This example shows how to search for the pressure that brings the mean nearest-neighbour distance of InCoAgAu (I-4m2) to 2.7169 Å, within 0.0020 Å. Each run is a PBEsol calculation in VASP. You cannot pick any setting you like, though. A run can be carried out at 0, 1.5, 3 and 6 GPa only.

Our first calculation is at 0 GPa. The result is 2.7520 Å. At the moment the value is too high. It helps to recall that pressure usually brings the atoms closer together. Following this, we choose 3 GPa, and the result is 2.7331 Å. Fitting a straight line to the last two runs puts the target at about 5.6 GPa. Running at the nearest available setting, 6 GPa, we obtain 2.7162 Å. We have found it: 6 GPa gives 2.7162 Å, close enough to 2.7169 Å.